Locating the strain along [001] under uniaxial stress at which ZrSiO4 (I4_1/amd) attains a target maximum zone-centre phonon frequency without LO shift

Calculations with PBEsol, performed in the unnamed code, are used to determine the strain along [001] under uniaxial stress at which the maximum zone-centre phonon frequency without LO shift of ZrSiO4 (I4_1/amd) equals 1008.7 cm⁻¹ to within 1.0 cm⁻¹. Calculations are available only at the following settings: -2.25, -1.5, -0.75 and 0 %.

The initial setting is 0 %. This gives 994.2 cm⁻¹. The first run lay at the limit of the available settings, and its value is too low. Of the settings left, -0.75 % is taken next. The result is 1001.3 cm⁻¹. The last two results, joined by a straight line, point to about -1.53 %. Calculation at the nearest available setting, -1.5 %, returns 1008.5 cm⁻¹. This agrees with the target of 1008.7 cm⁻¹ within the tolerance, and the search ends after three runs.

The following table summarises all runs in the sequence in which they were performed.

| strain (%) | max. phonon at Γ, no LO shift (cm⁻¹) |
|---|---|
| 0 | 994.2 |
| -0.75 | 1001.3 |
| -1.5 | 1008.5 |